## Selecting a crystal with a set maximum atomic spin moment from sheets that contain iron

Goal: a maximum atomic spin moment of 2.035 μB, within 0.020 μB, among 10 sheets that contain iron. One candidate per run, calculated with PBE+D3(BJ) in GPAW. From earlier calculations, the candidates have the following values of density of states near the Fermi level:

| candidate | form | DOS within 0.2 eV of the Fermi level (states/eV per atom) |
|---|---|---|
| VFeTe2S2 | 2 layers | 0.42 |
| Fe2AsCl | 3 layers | 0.46 |
| Mn2FeO6 | 2 layers | 0.54 |
| Fe2TeSe | 2 layers | 0.66 |
| NbFeTe3 | single layer | 0.39 |
| Fe4Te3Se | 2 layers | 0.60 |
| Fe2PBr | single layer | 0.61 |
| FeTe | 2 layers | 0.58 |
| FeCoO4 | single layer | 0.57 |
| FeRuTeC | 2 layers | 0.83 |

Among sheets that contain iron, earlier results show that a higher density of states near the Fermi level mostly goes with a smaller maximum atomic spin moment. This guides the choice of candidates.

1. Fe2AsCl comes first and gives 2.343 μB.
2. Next, with a higher density of states near the Fermi level: FeCoO4 (0.57 states/eV per atom), giving 2.047 μB.

The search stops here, since this crystal matches 2.035 μB.